This search concerns CdSe (zinc blende). We want the biaxial strain in the (001) plane at which its band gap is 1.28 eV, within 0.01 eV. All runs use GLLB-SC in GPAW 26.7.0. We did not relax the structures with the same method. The relaxation was done before, with PBEsol. Pick the setting from this list: 0, +0.8, +1.6 and +2.4 %. Other values cannot be run.

The search starts at 0 %, with a result of 1.44 eV. The first setting was at the edge of the range. Its result is too high. The remaining settings all lie on one side of it. Next comes +0.8 %, which gives 1.38 eV. We draw a straight line through the last two results. It meets the target at about +2.13 %. We run at +2.4 %, the closest setting we have, and get 1.26 eV. The results at +0.8 % and +2.4 % bracket the target. Next we run at +1.6 %, between the two. It gives 1.32 eV. The target 1.28 eV lies between the results for +1.6 % and +2.4 %. These two settings are neighbours. Neither result is within the tolerance. The closest is +2.4 %, with 1.26 eV. A straight line between the two results reaches the target at about +2.13 %.